# Search among films that contain selenium for a given ionisation energy

One candidate at a time, PBE calculations in GPAW 26.7.0 give the ionisation energy of 12 films that contain selenium, until one reaches 5.29 eV within 0.09 eV. The mean nearest-neighbour distance of each candidate is known from earlier calculations:

| candidate | crystal structure | film | mean nearest-neighbour distance (Å) |
|---|---|---|---|
| Cd2SeS(11-20) | P3m1 | 8.6 Å | 2.54 |
| Li3PSe4(100) | I-42m | 11.9 Å | 2.33 |
| Cs2Se3(100) | Cmc2_1 | 16.2 Å | 2.88 |
| Hg2SeS(10-10) | P6_3mc | 11.3 Å | 2.56 |
| GeSe2(100) | Fdd2 | 12.7 Å | 2.37 |
| Y2Se2S(11-20) | P-6m2 | 6.6 Å | 2.68 |
| Zn4SeS3(010) | Cm | 5.9 Å | 2.32 |
| Cd4SeS3(010) | Cm | 8.5 Å | 2.52 |
| SnPb2SeS2(11-20) | P3m1 | 6.4 Å | 2.65 |
| Sc2GeTe2Se2(100) | Imm2 | 5.7 Å | 2.63 |
| Zn3Se2S(110) | – | 12 Å, S at the surface | 2.39 |
| YPbPSe(110) | P4/mmm | 11.8 Å | 2.84 |

The choice is guided by earlier results for films that contain selenium: where the mean nearest-neighbour distance is larger, the ionisation energy is mostly lower. The search begins with Y2Se2S(11-20), at 3.68 eV. To raise the result, Li3PSe4(100) is chosen for its smaller mean nearest-neighbour distance of 2.33 Å. It gives 5.33 eV. This crystal satisfies the target within tolerance and is the one sought.